### Finding the strain along [0001] under uniaxial stress that gives GeSn (P3m1) the wanted volume per atom

Question: which strain along [0001] under uniaxial stress brings the volume per atom of GeSn (P3m1) to 28.061 Å³, within 0.030 Å³? We use PBEsol calculations in GPAW to find out. Pick the setting from this list: -3.6, -2.4, -1.2 and 0 %. Other values cannot be run.

The first run is at 0 %. It gives 28.573 Å³.

So far the result is too high. We use a known fact here: stretching a crystal usually gives it more volume. This points to -1.2 %, which gives 28.396 Å³.

We draw a straight line through the last two results. It meets the target at about -3.5 %. We run at -3.6 %, the closest setting we have, and get 28.043 Å³.

That meets the target of 28.061 Å³. No more runs are needed.

The table below lists all runs in the order in which they were made.

```json
[
  {"strain (%)": 0, "volume per atom (Å³)": 28.573},
  {"strain (%)": -1.2, "volume per atom (Å³)": 28.396},
  {"strain (%)": -3.6, "volume per atom (Å³)": 28.043}
]
```